**Searching films that contain sulfur for a chosen electron affinity**

Which of 10 films that contain sulfur has an electron affinity of 3.93 eV, within 0.07 eV? The electron affinity is calculated for one candidate at a time with LDA in PySCF. Before these calculations, the structures had been relaxed with r2SCAN, which is a different method.

The table below lists the band gap for each candidate. These values come from earlier calculations.

| candidate | crystal structure | film | band gap (eV) |
|---|---|---|---|
| Pb5SeS4(100) | C2/m | 18.5 Å | 0.5 |
| In4CdSb4S(11-20) | R3m | 9.1 Å | 0.9 |
| KInS2(11-20) | R-3m | 3.9 Å | 2.5 |
| Ag2S(100) | P4_32_12 | 8.9 Å | 0.8 |
| Cd3SeS2(110) | Cmc2_1 | 12.6 Å | 1.3 |
| Pb2SeS(100) | P4/nmm | 6.4 Å | 0.7 |
| Cd2SeS(100) | P4/nmm | 8.0 Å | 0.6 |
| K4HfCS6(010) | Imm2 | 11.3 Å | 1.9 |
| HfSnS4(110) | Imma | 5.1 Å | 1.0 |
| Pb3Se2S(001) | Immm | 12.8 Å | 0.8 |

For films that contain sulfur, earlier results give a useful rule: when the band gap is larger, the electron affinity is mostly smaller. The choice below follows this rule.

First, KInS2(11-20) is calculated. The result is an electron affinity of 2.92 eV. Too low. Following the rule of thumb, we pick Cd3SeS2(110), with a smaller band gap of 1.3 eV. The result is 4.70 eV. Linear estimate: a band gap of about 1.8 eV. Nearest candidate left: K4HfCS6(010), with 1.9 eV. Result: 3.08 eV. The search ends here without a match. From the results so far and the rule that guided the search, the wanted crystal should have a band gap between 1.3 eV and 1.9 eV. None of the untried candidates falls in that range. The closest result was that of Cd3SeS2(110), at 4.70 eV.